The task is to find, among 12 films with (0001) faces, a crystal whose surface energy is 1.4 J/m² to within 0.1 J/m². Each candidate is calculated in turn with MEAM, using LAMMPS 22 Jul 2025. From earlier calculations we know the mean nearest-neighbour distance of each candidate, and these values are collected in the table that follows.

| candidate | crystal structure | film | mean nearest-neighbour distance (Å) |
|---|---|---|---|
| Pb(0001) | hcp | 17.5 Å | 3.44 |
| Li(0001) | hcp | 10.2 Å | 3.02 |
| CoNi2(0001) | CdI2 type | 6.0 Å | 2.45 |
| Al3Ni2(0001) | P-3m1 | 9.8 Å | 2.44 |
| Pd(0001) | hcp | 18.5 Å | 2.74 |
| TiNi3(0001) | P6_3/mmc | 18.5 Å | 2.51 |
| TiPd3(0001) | P6_3/mmc | 11.3 Å | 2.74 |
| MnFe2(0001) | CdI2 type | 4.9 Å | 2.40 |
| Al(0001) | hcp | 11.7 Å | 2.83 |
| FeCo2(0001) | CdI2 type | 18.5 Å | 2.49 |
| LiMg2(0001) | P6_3/mmc | 22.7 Å | 3.01 |
| Rh(0001) | hcp | 6.5 Å | 2.68 |

The choice of candidates is guided by earlier results for films with (0001) faces, in which a larger mean nearest-neighbour distance mostly comes with a lower surface energy. We start with TiNi3(0001), whose surface energy comes out as 2.1 J/m². Too high. A crystal with a larger mean nearest-neighbour distance should bring us closer, so we try Al(0001) with 2.83 Å, which gives 0.5 J/m². From the last two results, a linear estimate gives a mean nearest-neighbour distance of roughly 2.65 Å. Among the candidates left, Rh(0001) is nearest with 2.68 Å. The result is 2.5 J/m². The result lies above the target. Following the rule of thumb, we pick a crystal whose mean nearest-neighbour distance is larger, namely Pd(0001) (2.74 Å), and obtain 1.4 J/m². This crystal is therefore the one we were looking for, and the search ends here.